Using VASP with r2SCAN+D3(BJ), we search for the pressure that brings the density of Al2Ga6TeSe7 (P3m1) to 5.03 g/cm³ within 0.04 g/cm³. Calculations are available only at 0, 2, 4 and 8 GPa.

The first run, at 8 GPa, gives 5.52 g/cm³. The value is too high. Since pressure raises the density, the next setting is 4 GPa, which gives 5.21 g/cm³. Linear estimation puts the target at about 1.7 GPa. The nearest setting available is 2 GPa, giving 5.01 g/cm³. This meets the target of 5.03 g/cm³ within tolerance, ending the search after three runs.

The complete sequence of runs is given in the following table.

| pressure (GPa) | density (g/cm³) |
|---|---|
| 8 | 5.52 |
| 4 | 5.21 |
| 2 | 5.01 |